# The biaxial strain in the (0001) plane that gives Si2GeC (P3m1) a chosen density

The target is a density of 3.868 g/cm³ for Si2GeC (P3m1), within 0.004 g/cm³. The setting to vary is biaxial strain in the (0001) plane. Each run uses PET-OMAD-S in UPET. The settings at which a calculation may be performed are restricted to -1, -0.5, 0, +0.5 and +1 %.

Start at 0 %. The result is 3.905 g/cm³. So far the result was too high. It is known that stretching a crystal usually lowers its density. That pointed to +1 % as the next setting. The run gave 3.856 g/cm³.

One result is above the target, the other below. They come from 0 % and +1 %. The next run is at +0.5 %, and it yields 3.878 g/cm³. Here the search stops without success. The results for +0.5 % and +1 % lie on either side of 3.868 g/cm³. No setting sits between these two. Neither result falls within the tolerance. Of the two, +0.5 % is closer, giving 3.878 g/cm³. A linear estimate places the target near +0.73 %.